The mean nearest-neighbour distance should be 2.71 Å, within 0.01 Å. Candidates: 11 crystals that contain oxygen, calculated in turn with PBEsol in VASP. The table lists the mean atomic mass, known beforehand, for each candidate.

| candidate | structure | mean atomic mass (u) |
|---|---|---|
| Sr2TiBiO6 | P4/mmm | 52.81 |
| ZnP2O6 | C2/c | 24.81 |
| Ba3SrO4 | Pm-3m | 70.45 |
| CaO2 | I4/mmm | 24.03 |
| Y2NbSbO8 | C2 | 43.37 |
| KAuO2 | Cmcm | 67.02 |
| MgHfO3 | R32 | 50.16 |
| Ti2TaRuO8 | Pmmm | 42.15 |
| Ba2SrRuO6 | R-3 | 55.93 |
| WGe2PbO8 | Cmm2 | 55.36 |
| HfNiO3 | R3c | 57.04 |

Among crystals that contain oxygen, a higher mean atomic mass has mostly gone with a larger mean nearest-neighbour distance in earlier results. The search uses this to pick candidates. The search starts at HfNiO3, which gives a mean nearest-neighbour distance of 2.03 Å. Too low, so a crystal with a higher mean atomic mass is next: Ba3SrO4 (mean atomic mass 70.45 u). It gives 2.71 Å. This crystal is the one that was looked for, and the search ends.